# A target mean nearest-neighbour distance for Ti2Al5Ni (P2) and the pressure that yields it

At which pressure does the mean nearest-neighbour distance of Ti2Al5Ni (P2) reach 2.586 Å, within 0.005 Å? We answer this with calculations using LDA in SIESTA. Settings in between cannot be run. The allowed settings are 0, 4, 8 and 16 GPa.

At 4 GPa, the first run gives 2.609 Å.

So far the result is too high. Since pressure usually brings the atoms closer together, we move to 8 GPa. The result is 2.586 Å.

This value is close enough to the target. No further runs are needed.